Our aim was to tune the biaxial strain in the (111) plane until the density of WO3 (ReO3 type) came within 0.010 g/cm³ of 7.041 g/cm³. All runs were done in the unnamed plane-wave code with HSE06. Only the settings 0, +1.2, +2.4 and +3.6 % were possible for the runs.

The run at 0 % comes out at 7.114 g/cm³.
So far the value is too high. We know that stretching a crystal usually lowers its density, so the next step was +1.2 %, which gave 7.044 g/cm³.
This meets the target: at +1.2 %, the value is 7.044 g/cm³, which is close enough to 7.041 g/cm³. We needed two runs in total.